Goal: a minimum direct gap of 0.792 eV, within 0.100 eV, among 10 crystals that contain gallium. The minimum direct gap comes from revPBE+D3(BJ) calculations in CP2K, one candidate at a time. All structures had first been relaxed using PBE. For all candidates the mean atomic mass is known in advance:

```
candidate  structure  mean atomic mass (u)
GaInCu2O4      P-3m1                 46.95
AlGaO3            Cm                 28.94
GaInO3          C2/m                 46.51
LaGaO3          R-3c                 51.33
Ga3InN4           Cm                 47.50
Al2GaN3       P6_3mc                 27.62
Ga5As2P3         R3m                 59.14
AlGaO3           R-3                 28.94
GaInSn2O6         R3                 51.80
AlGa2InO6         Cm                 37.72
```

For crystals that contain gallium, those whose mean atomic mass is higher have mostly had a minimum direct gap that is smaller, according to earlier results. That guides which candidate comes next.

1. First candidate: AlGa2InO6, with a minimum direct gap of 2.199 eV.
2. Above target. The next choice is LaGaO3, with a higher mean atomic mass of 51.33 u, giving 3.452 eV.
3. The result for LaGaO3 goes against the guide, so mean atomic mass cannot be the only factor. The search continues from here. Since the value is too high, a higher mean atomic mass is needed. Ga5As2P3 has 59.14 u and gives 0.857 eV.

The search is complete after three runs, since this crystal is the one that was looked for.